**Matching a wanted mean nearest-neighbour distance within a set of crystals that contain scandium**

The target is a mean nearest-neighbour distance of 2.635 Å, within 0.040 Å. There are 10 crystals that contain scandium to choose from. Each is calculated in turn with vdW-DF-C09 in SIESTA.

The candidates and their known mean atomic masses are listed below.

| candidate | structure | mean atomic mass (u) |
|---|---|---|
| Sc2GeSb2S7 | P-3m1 | 53 |
| YSc2Ga2N5 | I4mm | 39 |
| ScGe2SbTe5 | P3m1 | 106 |
| ScAlIn2O6 | R3 | 40 |
| Y2Sc3N5 | R-3m | 38 |
| ScGeSbTe4 | R3m | 107 |
| Sc2Ge2O5 | P-3m1 | 35 |
| ScInCu2O4 | P2/m | 44 |
| Sc2Ge2S5 | P-3m1 | 44 |
| Sc2Ge2Se5 | P-3m1 | 70 |

For crystals that contain scandium, earlier results link the mean atomic mass and the mean nearest-neighbour distance. A higher mean atomic mass mostly means a larger mean nearest-neighbour distance. The choice of candidates follows this rule.

The search begins with YSc2Ga2N5. Its mean nearest-neighbour distance is 2.126 Å.

Too low. A crystal with a higher mean atomic mass is next. Sc2Ge2Se5 has 70 u and gives 2.723 Å.

The result is above the target. The next choice is Sc2GeSb2S7, with a lower mean atomic mass of 53 u. It gives 2.638 Å.

The result is close enough to the target of 2.635 Å. This crystal is the answer, found after three runs.